This section follows a search for the strain along [010] under uniaxial stress at which the transverse strain of Al2Ga2AsP3 (Amm2) equals 0.276 % within 0.060 %, using LDA in CP2K. It is worth keeping in mind that the runs are limited to a fixed set of settings, namely -2.4, -1.2, +1.2 and +2.4 %.

The first run, at +2.4 %, gives −0.592 %. Our current result is too low. We know from physics that a crystal that is stretched in one direction usually shrinks across it. This points to −1.2 % as the next setting, and the calculation gives 0.289 %. This result is close enough to the target of 0.276 %, and the search stops after two runs.